At what pressure does the minimum direct gap of GaAlP2 (R3m) reach 2.88 eV, to within 0.02 eV? This question is addressed here by calculations with G0W0@PBE in VASP. Relaxation of the crystal structures was carried out in advance with PBEsol. The set of settings at which calculations were possible is limited to 0, 1.5, 3 and 6 GPa.

At 0 GPa, the initial run yields 2.78 eV. A value that is too low at an extreme setting leaves only one direction open. Accordingly, 3 GPa was examined next, and it gave 2.96 eV.

Drawing a straight line through the two most recent results suggests about 1.7 GPa. The run is therefore made at 1.5 GPa, the nearest available setting, and yields 2.88 eV. This value meets the target of 2.88 eV within the tolerance, so no further runs are required.